# Determination of the share of Zr replaced by Hf at which BaZrS3 (Pnma) attains a specified density

The question considered is which share of Zr replaced by Hf brings the density of BaZrS3 (Pnma) to 5.041 g/cm³, with a tolerance of 0.060 g/cm³. It is answered by PET-OMAD-S calculations in UPET. Calculations are available only at the following settings: 0, 25, 50, 75 and 100 %.

The search begins at 0 %, where the result is 4.428 g/cm³. A value that is too low at the outermost setting leaves only one direction open. This was the outcome of the first run, and the search continued with 25 %, which gave 4.748 g/cm³. On a straight line through the last two results, the target lies at approximately 48 %. At 50 %, the closest available setting, the value is 5.070 g/cm³. As the result falls within the tolerance, the search is complete.